This search determines the biaxial strain in the (001) plane that brings the minimum direct gap of SnSiO4 (I4_1md) to 4.51 eV, within 0.02 eV. Calculations use HSE06@PBE and are performed in GPAW 26.7.0. Structures used in these calculations had been relaxed with r2SCAN. Runs are available only at the following settings: -2.4, -1.2, 0, +1.2 and +2.4 %.

The initial calculation at 0 % yields 4.39 eV.

This is below the target. One run does not show in which direction to move, so a second run is made at -1.2 %. It gives 4.50 eV.

The result agrees with the target of 4.51 eV within the tolerance. The search is complete after two runs.